The pressure at which TaPtGe (P4/nmm) reaches a given mean nearest-neighbour distance

To find the pressure at which TaPtGe (P4/nmm) has a mean nearest-neighbour distance of 2.623 Å (within 0.002 Å), calculations were run with PBE using Quantum ESPRESSO. The settings covered by the runs are 0, 2, 4 and 6 GPa. No other settings can be checked with this data.

A first run is made at 4 GPa. It gives 2.609 Å. Because pressure usually brings the atoms closer together, a value that is too low tells us which side to search next. The next setting is 2 GPa, with a result of 2.622 Å. That lies close enough to the target of 2.623 Å, so no further runs are needed.